The task: find, among 10 crystals of three elements, a crystal whose volume per atom is 8.29 Å³, within 0.40 Å³. Each candidate gets its own PBEsol calculation in VASP.

For each candidate, the table gives the known mean atomic mass.

| candidate | structure | mean atomic mass (u) |
|---|---|---|
| MnFe3B2 | Fmm2 | 40.7 |
| ErYAg6 | R-3m | 112.9 |
| Cu2SnO4 | Pbam | 44.3 |
| TiMo2N3 | P-6m2 | 47.0 |
| TaZn2Ru | Heusler | 103.2 |
| ZrV2Si2 | I4/mmm | 49.9 |
| B3Sb2P | P3m1 | 51.2 |
| Pd4Se5S3 | R3 | 76.4 |
| Ta3NiC4 | Immm | 81.2 |
| GaAl3N4 | R-3m | 25.8 |

Among crystals of three elements, a higher mean atomic mass mostly goes with a larger volume per atom, according to earlier results. This guides our next pick.

The first candidate is Cu2SnO4. It gives 11.04 Å³.

We need a lower value, so we choose GaAl3N4, with a lower mean atomic mass of 25.8 u. Its result is 8.56 Å³.

So this is the crystal we want. The search takes two runs in total.